In this example, runs with PET-OMat-S in UPET 0.3.1 are made at different settings of shear strain between [110] and [001] until the mean nearest-neighbour distance of C (diamond) lies within 0.002 Å of 1.536 Å. Only the settings 0, +1.8, +3.6 and +5.4 % can be computed.

We begin at 0 %, which yields 1.547 Å.

An extreme setting was used first, and the value it produced is above the target. Because no setting lies further out, the search proceeds inward to +1.8 %, which gives 1.536 Å.

This meets the target of 1.536 Å within the tolerance. The search is complete.